**Screening crystals that contain bismuth for a target shear modulus**

This memo tracks a search over 11 crystals that contain bismuth. Target shear modulus: 48 GPa, within 2 GPa. Runs use r2SCAN in the unnamed plane-wave code, one crystal at a time. Earlier calculations give the mean nearest-neighbour distance of each candidate:

<table>
<tr><th>candidate</th><th>structure</th><th>mean nearest-neighbour distance (Å)</th></tr>
<tr><td>Ba2SrCaLi4Bi4</td><td>C2/m</td><td>3.06</td></tr>
<tr><td>CsMgBi</td><td>P4/nmm</td><td>3.31</td></tr>
<tr><td>Ca2ScBiO6</td><td>R-3</td><td>2.13</td></tr>
<tr><td>MgSn2Bi2</td><td>R-3m</td><td>3.06</td></tr>
<tr><td>Mg2Bi3SbO12</td><td>Cmm2</td><td>2.04</td></tr>
<tr><td>V4Fe4Bi3Sb</td><td>P-43m</td><td>2.52</td></tr>
<tr><td>LaScFeBiO6</td><td>R3</td><td>2.08</td></tr>
<tr><td>K2TaBiO6</td><td>Fm-3m</td><td>2.17</td></tr>
<tr><td>IrBi3</td><td>Im-3</td><td>2.73</td></tr>
<tr><td>In5Bi2P3</td><td>I-4m2</td><td>2.66</td></tr>
<tr><td>Al2BiAs</td><td>P-4m2</td><td>2.56</td></tr>
</table>

For crystals that contain bismuth, earlier results show a trend: those with a larger mean nearest-neighbour distance mostly have a lower shear modulus. The search uses this.

LaScFeBiO6 is calculated first and gives 64 GPa.

The result is above target. We move to a larger mean nearest-neighbour distance and pick K2TaBiO6 (2.17 Å). Result: 109 GPa.

The result for K2TaBiO6 moved away from the target, against the rule of thumb. The mean nearest-neighbour distance does not decide alone. The search continues. To bring the value down, we move to a larger mean nearest-neighbour distance and take Ba2SrCaLi4Bi4, at 3.06 Å. The calculation gives 24 GPa.

The last two results, on a straight line, point to a mean nearest-neighbour distance of about 2.81 Å. IrBi3 (2.73 Å) is nearest and gives 47 GPa.

That matches the target of 48 GPa. This is the crystal sought.